This experiment determines, with PBE in CP2K, the pressure at which Ca2SbPO6 (Fm-3m) has a mean nearest-neighbour distance within 0.002 Å of 1.985 Å. Calculations can be carried out at the following settings only: 0, 4, 8 and 12 GPa.

An initial run at 0 GPa returns 2.000 Å. The current result is too high. It is known that pressure usually brings the atoms closer together, so the search moves to 4 GPa, where the value is 1.984 Å. The result agrees with the target of 1.985 Å to within the tolerance, so the search is complete after two runs.